### Screening films that contain tellurium by electron affinity

The target is an electron affinity of 4.01 eV, within 0.04 eV, among 11 films that contain tellurium. Each candidate's electron affinity is calculated in turn with r2SCAN in GPAW.

Previous calculations provide the band gap for all candidates, as follows:

```
candidate	crystal structure	film	band gap (eV)
MgTe(10-10)	P6_422	14.2 Å	2.101
Zn2HgTe3(11-20)	P3m1	8.8 Å	1.652
HgTe(10-10)	wurtzite	4.0 Å	1.221
ZnCdTeSe(11-20)	R3m	4.3 Å	2.483
MgCdTe2(11-20)	R3m	11.4 Å	2.255
Tl2CdGeTe4(100)	I-42m	12.5 Å	1.054
GaInTe2(11-20)	R-3m	4.3 Å	0.802
Cu2GeTeS2(100)	Imm2	7.8 Å	0.530
CdSiTeC(11-20)	R3m	5.8 Å	0.907
CdTe(10-10)	wurtzite	7.9 Å	1.788
CdHgTeS(11-20)	P3m1	4.4 Å	2.162
```

Among films that contain tellurium, a larger band gap has mostly gone with a smaller electron affinity in earlier results. That guided the choice here.

1. MgTe(10-10) comes first. The calculation gives 3.87 eV.
2. The result is below the target, so I took Zn2HgTe3(11-20), with a smaller band gap of 1.652 eV. It gives 3.72 eV.
3. Contrary to expectation from band gap, the result for Zn2HgTe3(11-20) lies further from the target. The search continues with another candidate. Since the value is too low, the next choice is HgTe(10-10), whose band gap is smaller at 1.221 eV. The result is 4.01 eV.

That meets the target of 4.01 eV, and the search stops after three runs.